### Finding the share of Cd replaced by Ba that gives CdF2 (fluorite) a target band gap

The aim is to find the share of Cd replaced by Ba that brings the band gap of CdF2 (fluorite) to 8.0 eV, within 0.2 eV. Each run is a GLLB-SC calculation in GPAW 26.7.0. These calculations start from structures that had already been relaxed with PBEsol. For reference, the available settings are 0, 50, 75 and 100 %, and no others.

The search starts at 75 %, with a result of 8.8 eV. With the value too high and only one point so far, we add a run at 100 %, which gives 12.7 eV. The value moved away from the target. We therefore turn to 0 %, on the other side, which gives 6.2 eV. From the last two runs, a linear estimate gives roughly 28 %. The next run is at 50 %, the nearest available setting, with a result of 7.6 eV. Between 50 % and 75 %, two adjacent settings, the result passes the target of 8.0 eV without landing within the tolerance. The nearer one is 50 %, which gives 7.6 eV. A linear estimate places the target at about 58 %.